The target is a volume per atom of 9.143 Å³ for TiN (rock salt), within 0.005 Å³, and the setting to be found is the strain along [110] under uniaxial stress. All runs use LDA in CP2K. Runs are possible at -0.75, 0, +0.75 and +1.5 % and at no other setting.

The first run, at −0.75 %, gives 9.041 Å³. The value so far is too low. Since stretching a crystal usually gives it more volume, the next run moves to 0 %, which gives 9.075 Å³. A straight line through the last two runs reaches the target at about +1.50 %. The nearest available setting is +1.5 %, which gives 9.145 Å³. This is within the tolerance, so the search ends here after three runs.